### Search over biaxial strain in the (100) plane for a target mean nearest-neighbour distance in GaInAsP (Pm)

At which biaxial strain in the (100) plane does the mean nearest-neighbour distance of GaInAsP (Pm) come to 2.465 Å, within 0.001 Å? Calculations with optB88-vdW in SIESTA are used to answer this. Only the settings -1.2, 0, +1.2 and +2.4 % were available for the runs.

The first run, at 0 %, gives 2.475 Å.
With the value too high, the choice of the next setting follows from the fact that stretching a crystal usually moves its atoms apart. It is -1.2 %, with a result of 2.466 Å.
With this value inside the tolerance, the search stops after two runs.